Finding the pressure that gives Ta2NbCo9 (P4/mmm) the wanted density of states near the Fermi level

The question addressed here is at which pressure the density of states near the Fermi level of Ta2NbCo9 (P4/mmm) reaches 1.052 states/eV per atom, within 0.004 states/eV per atom, and calculations with VASP at the PBE level are used to answer it. It should be kept in mind that the available settings are limited to 0, 5, 10 and 15 GPa.

At 0 GPa, the initial calculation yields 1.084 states/eV per atom. A value that is too high at the very end of the range leaves only the settings on one side to be tried, and the search accordingly moved to 5 GPa, where the result was 1.052 states/eV per atom. Since this meets the target of 1.052 states/eV per atom within the tolerance, the search ended here, having required two runs in all.